### Controlling the volume per atom of AlGaSbP (Pmm2) with the biaxial strain in the (010) plane: a worked exercise

The volume per atom of AlGaSbP (Pmm2) depends on the biaxial strain in the (010) plane. We look for the biaxial strain in the (010) plane at which it equals 23.167 Å³, within 0.070 Å³. All runs use LDA in GPAW. The allowed settings are -2, -1, 0, +1 and +2 %, and no others.

At 0 %, the calculation gives 23.788 Å³.

Physics helps here: stretching a crystal usually gives it more volume. The current value is too high. So we move to -1 %. Its result is 23.462 Å³.

From the last two points, a straight line predicts the target at roughly -1.9 %. We choose -2 %, which is closest. The result is 23.150 Å³.

This lies within the tolerance, so we are done.

Here are all the runs in a single table. The rows follow the sequence of the work.

```
strain (%)  volume per atom (Å³)
0                         23.788
-1                        23.462
-2                        23.150
```